## Biaxial strain in its plane required for a target minimum direct gap in CdPSe3 (single layer)

For CdPSe3 (single layer), the biaxial strain in its plane giving a minimum direct gap of 1.36 eV, within 0.02 eV, is located through PBEsol calculations in VASP 6.6.1. The answer must come from runs at 0, +1, +2 and +4 %, since these are the only settings that can be computed.

Run 1 is at +2 %: 1.53 eV. The result exceeds the target. A second run at 0 %, to find the direction, gives 1.67 eV. A straight line through the last two runs reaches the target near +4.4 %. The nearest available setting, +4 %, gives 1.36 eV. This is close enough to 1.36 eV. The search is complete.